The task is to find, among 17 crystals of four elements, a crystal with a band gap of 5.20 eV to within 0.20 eV. Each candidate is calculated in turn with HSE06 in VASP 6.6.1. The crystal structures used here had been relaxed beforehand with a different method, PBEsol.

The candidates and their known mean atomic mass are listed below.

| candidate | mean atomic mass (u) |
|---|---|
| Zn2MoSiO7 (Cm) | 33.3 |
| Sn2Pb4Sb2O13 (Imm2) | 72.3 |
| MgTiGaIr (F-43m) | 83.5 |
| BaSrHf2O6 (Amm2) | 67.8 |
| Ba2LaVO6 (C2/m) | 56.1 |
| Ge2BiSb3Te8 (Pm) | 124.3 |
| TiSi2SnO8 (P3m1) | 29.2 |
| Zn3Cd2Se2S3 (R3m) | 67.5 |
| CaH12Cl2O6 (P321) | 10.4 |
| V2WMoO10 (P-4) | 38.7 |
| Zn2CuAs2O8 (P-1) | 36.3 |
| Al2Cu2Te3S (C2) | 74.5 |
| MnIn2AgSe4 (I-42m) | 88.5 |
| NaLaTi2O6 (I-42m) | 35.4 |
| Cs2GeSnBr6 (P4/mmm) | 93.7 |
| TiNbNO3 (P2_1) | 33.8 |
| Al3GaB2N6 (P1) | 21.4 |

Earlier results for crystals of four elements show that those with a higher mean atomic mass mostly have a smaller band gap, and this guided the choice of candidates.

For the first candidate, NaLaTi2O6, the calculation gives 3.60 eV.

To raise the result, we choose a crystal with a lower mean atomic mass, CaH12Cl2O6 at 10.4 u, which gives 6.68 eV.

A straight line through the last two results puts the target at a mean atomic mass of about 22.4 u. Of the remaining candidates, Al3GaB2N6 comes closest (21.4 u), and it gives 5.93 eV.

From the last two results, a linear estimate suggests a mean atomic mass of about 32.1 u. Among the remaining crystals, Zn2MoSiO7 (33.3 u) lies nearest and gives 3.76 eV.

The straight line through the last two points reaches the target at a mean atomic mass near 25.4 u, and TiSi2SnO8, whose mean atomic mass of 29.2 u is closest among those left, yields 5.31 eV.

This crystal therefore meets the target of 5.20 eV, which completes the search after five runs.